At which biaxial strain in the (001) plane does the volume per atom of HfO2 (Pca2_1) equal 11.286 Å³, within 0.030 Å³? PET-MAD-S 1.6 calculations in UPET are used to answer this. Runs are available at -2, -1, 0, +1 and +2 % and at no intermediate or further settings.

At 0 %, the first calculation gives 11.141 Å³. It is known that stretching a crystal usually gives it more volume. With the current value too low, this points to +1 % as the next setting. The run gave 11.302 Å³. This is sufficiently close to the target of 11.286 Å³, so the search ends after two runs. Interpolated between the calculated points, the setting for exactly 11.286 Å³ is about +0.90 %.